The question is which biaxial strain in the (0001) plane gives WSeS (P-3m1) a band gap of 0.75 eV, within 0.01 eV. It was answered by calculations with revPBE in PySCF. Be aware that the structures were not relaxed with the same method. The relaxation was done earlier with PBE+D3(BJ). Calculations are available only at the following settings: -1.5, 0, +1.5 and +3 %.

A first calculation at 0 % yields 0.77 eV. The value is above the target. With only one point the direction is not yet known, so we tried -1.5 % next and got 0.79 eV. A straight-line estimate through the last two runs lands at about +1.5 %. Since +1.5 % is the nearest available setting, that was run next, giving 0.75 eV. This is within the tolerance of the target, so the search stops here after three runs.